Goal: find one of 12 crystals that contain magnesium with a formation energy of −3.02 eV/atom, within 0.10 eV/atom. Candidates are calculated one by one with LDA in GPAW.

The table lists the mean nearest-neighbour distance of each candidate from earlier calculations.

```
candidate   structure  mean nearest-neighbour distance (Å)
MgSnPbS3         P3m1                                2.740
Mg2HfTiO6          R3                                1.953
Mg6Sb3As           Cm                                2.747
MgO          P6_3/mmc                                1.994
CsMgAgSe2       P-4m2                                2.844
Mg2AlAgSe4      I-42m                                2.445
Mg2ZrSnO6       Fm-3m                                2.147
MgCdSn2P4         I-4                                2.501
MgZnSe2        Pmc2_1                                2.442
MgTiO3           P4mm                                1.864
MgPbTeSe          R3m                                2.878
Mg2ZnO3         P-3m1                                2.081
```

The choice follows a trend seen in earlier results for crystals that contain magnesium. When the mean nearest-neighbour distance is larger, the formation energy is mostly higher too.

The search begins with MgSnPbS3, which gives −0.86 eV/atom.

Above the target, so we move to a smaller mean nearest-neighbour distance. Mg2ZnO3 has 2.081 Å and gives −2.57 eV/atom.

The last two results give a linear estimate: a mean nearest-neighbour distance of about 1.908 Å. Of the candidates left, MgTiO3 is closest, at 1.864 Å. It gives −3.04 eV/atom.

This is the crystal the search looked for.